**Search over pressure for a chosen lattice parameter b of Al3B5As8 (Pm)**

Using LDA in SIESTA 5.4.2, I searched for the pressure at which Al3B5As8 (Pm) has a lattice parameter b of 3.4312 Å, to within 0.0030 Å. The available runs cover 0, 2, 4 and 6 GPa and nothing in between.

The first run, at 0 GPa, gives 3.4559 Å. With the value too high, I used what is known from physics: pressure usually shortens the lattice parameters. That pointed me to 2 GPa, and the run gave 3.4324 Å. This result meets the target within the tolerance, and two runs were enough.